### Finding a set Debye temperature among crystals that contain lanthanum

This search covers 14 crystals that contain lanthanum. The target Debye temperature is 334 K, within 10 K. Candidates are calculated one after the other with MACE-MPA-0 in MACE.

The candidates and their mean nearest-neighbour distance, as known from earlier calculations, are as follows.

| candidate | structure | mean nearest-neighbour distance (Å) |
|---|---|---|
| KLaZrO4 | P4/nmm | 2.194 |
| La3TiO6 | Pm | 2.216 |
| KLaTiRuO6 | P4/mmm | 2.131 |
| LaLuTl2S4 | C2/m | 2.839 |
| LaNd3Zr4O14 | R-3m | 2.180 |
| La2ScGaO6 | P4/mmm | 2.128 |
| La2Se2S | P-6m2 | 2.920 |
| Ba2LaNbO6 | C2/m | 2.211 |
| LaNi4Pd | Cmmm | 2.536 |
| LaAsO4 | I4_1/amd | 1.850 |
| LaGa3 | Cu3Au type | 3.161 |
| LiLaRu2O6 | Imm2 | 2.055 |
| CaLa2TiO6 | P2_1/c | 2.102 |
| CsLaHf2O6 | P4/mmm | 2.243 |

Earlier data on crystals that contain lanthanum: mean nearest-neighbour distance and Debye temperature mostly move in opposite directions. So a larger mean nearest-neighbour distance points to a lower Debye temperature. This guides the selection.

The first candidate, CaLa2TiO6, gives 466 K.

The last result is too high, so the search moves to a larger mean nearest-neighbour distance. LaNi4Pd (2.536 Å) gives 333 K.

This is the crystal we were looking for. No further candidate is needed.